At which share of Si replaced by Ge does the band gap of Si3N4 (P6_3/m) reach 4.80 eV, within 0.10 eV? This is answered here by calculations with HSE06 in the unnamed plane-wave code. Structural relaxation was done beforehand, with PBEsol. For reference, the available settings are 0, 33.3, 50, 83.3 and 100 %, and no others.

A first run is made at 33.3 %. The result is 5.22 eV.

That lies too high. To see how the value responds, a second run follows at 50 %, giving 4.83 eV.

This lies within the tolerance, so the search ends after two runs.